Using PBEsol in Quantum ESPRESSO, we searched for the biaxial strain in the (100) plane at which the Young's modulus of AlB3N4 (P-4m2) equalled 627.5 GPa within 2.0 GPa. Runs could be carried out only at -2.25, -1.5, -0.75 and 0 %, so the search was restricted to these settings.

The search started with a run at 0 %, which gave 595.0 GPa. With the first run at the end of the available range and its result too low, every remaining candidate lay on one side. We took −0.75 % next and obtained 606.9 GPa. A straight line through the last two runs reached the target at about −2.05 %. The nearest available setting was −2.25 %, which gave 627.4 GPa. With the result inside the tolerance around the target of 627.5 GPa, the search finished after three runs.